For CdS (wurtzite), the share of Cd replaced by Hg is sought at which the mean nearest-neighbour distance equals 2.5280 Å within a tolerance of 0.0008 Å. The mean nearest-neighbour distance is calculated with PBEsol using Quantum ESPRESSO. Calculations are available only at 0, 33.3, 50, 83.3 and 100 %.

At 83.3 %, the starting point, the calculation gives 2.5384 Å. The value is too high, and one run alone does not indicate the direction of change. A second run at 100 % is therefore made, giving 2.5449 Å.

A straight line through the last two runs reaches the target at about 57 %. The nearest available setting lies at 50 %, where the result is 2.5300 Å. The target has not yet been reached, although the last step went the right way. The next calculation is carried out beyond the previous setting, at 33.3 %, giving 2.5280 Å. This is within the tolerance of the target, and the search ends here.